Target: an electron affinity of 4.131 eV within 0.030 eV, among 8 sheets that contain cadmium. Each candidate was calculated individually with PBE+D3(BJ) using the unnamed plane-wave code. The candidates and their mean nearest-neighbour distances, as obtained in earlier calculations, are as follows.

```
candidate                  form  mean nearest-neighbour distance (Å)
CdMoTeO6               2 layers                                1.874
CdCl2                  3 layers                                2.492
CaCdI4                 4 layers                                3.037
CdBr2      parallel, Br over Cd                                2.797
MgCdI4             single layer                                2.941
ZnCd3Se4               3 layers                                2.622
MgCdCl4                2 layers                                2.543
CaCdBr4            single layer                                2.826
```

Earlier results for sheets that contain cadmium show that those with a larger mean nearest-neighbour distance mostly have a smaller electron affinity. This trend guided the choice of candidates.

The first candidate is MgCdI4, with an electron affinity of 3.959 eV. Since the value falls short of the target, CdBr2 was taken next because of its smaller mean nearest-neighbour distance of 2.797 Å. The result is 4.134 eV. The result matches the target of 4.131 eV within the tolerance, so this is the crystal sought.